Among 15 crystals that contain aluminium, which has a band gap of 4.224 eV, within 0.100 eV? To find out, we calculated the band gap of one candidate at a time with rev-vdW-DF2 in VASP. Below, the candidates are listed together with their formation energy from earlier calculations.

```
candidate   structure  formation energy (eV/atom)
NbAlF8           Amm2                      −3.270
AlIn7Te8           Cm                      −0.294
Al3B3PN5           Cm                      −0.714
Al2NCl         Pmn2_1                      −0.962
AlCuSe2          Amm2                      −0.371
Al2In3P5        I-4m2                      −0.364
AlGa3Sb2N2         Cm                      −0.095
AlBAs2           Cmm2                       0.400
NaAlSi         P4/nmm                      −0.107
YAlB2N4         P-6m2                       0.338
Al2CuGeSe5       P3m1                      −0.509
Al2TeSe           R3m                      −0.526
AlB4SbN4           Cm                      −0.468
AlGaB2N4         Pmm2                      −0.286
Al4Sb3P         P-43m                      −0.244
```

In earlier results for crystals that contain aluminium, the formation energy and the band gap mostly move in opposite directions, so that a higher formation energy goes with a smaller band gap. We use this to pick candidates.

Starting with AlGaB2N4, we obtain a band gap of 2.504 eV. The result falls short of the target, which points to a crystal with a lower formation energy. For Al2NCl, with −0.962 eV/atom, the value is 0.996 eV. The rule of thumb fails for Al2NCl, whose result lies further from the target. The formation energy alone does not determine the outcome, so we proceed with further candidates. Since the result is too low, we moved to a lower formation energy and calculated NbAlF8 (−3.270 eV/atom), obtaining 4.209 eV. With this result, the crystal is identified after three runs.